Searching crystals of space group P-6m2 for a wanted elastic constant C13

Among 12 crystals of space group P-6m2, we are looking for one whose elastic constant C13 is 46.1 GPa, to within 6.0 GPa. Each candidate is calculated in turn with PET-OMat-S in UPET 0.3.1. For each candidate, the volume per atom is already known from earlier calculations. The values are collected in the following table.

| candidate | volume per atom (Å³) |
|---|---|
| Mn2TeSe | 21.21 |
| Co2AgPd | 13.96 |
| Ni2HgSn | 17.60 |
| TaWB4 | 9.53 |
| Co2Pd2SiGe | 13.22 |
| ScVInC | 15.76 |
| TaCo6W | 11.75 |
| Ti2PI | 18.93 |
| Mn2CoRhGe2 | 13.33 |
| FeNiIr2 | 12.79 |
| Ni2AsP | 13.43 |
| Ti2NbSiC2 | 12.46 |

When choosing among crystals of space group P-6m2, it helps that a larger volume per atom has mostly gone with a lower elastic constant C13 in earlier results for such crystals. We let this guide the search.

The search opens with Mn2CoRhGe2, whose calculated elastic constant C13 is 73.1 GPa.

The value lies above the target, so we turn to ScVInC, whose volume per atom of 15.76 Å³ is larger. It comes out at 48.9 GPa.

That makes this crystal the one we wanted, and the search is done.